For HfN (rock salt), the share of Hf replaced by Li is varied until the lattice parameter a reaches 4.425 Å within 0.003 Å. Each run is a PBEsol calculation in VASP. At present, the runs are limited to 0, 6.25, 12.5 and 25 %.

Starting at 12.5 % gives a value of 4.467 Å. One run cannot show the direction, and this one came out too high. The next run, at 0 %, gives 4.490 Å.

The last step went the wrong way, so the next run is on the other side, at 25 %. It gives 4.424 Å. With the target of 4.425 Å met within the tolerance, the search ends. The value of 4.425 Å itself would fall at about 24.71 %, by interpolation between the runs.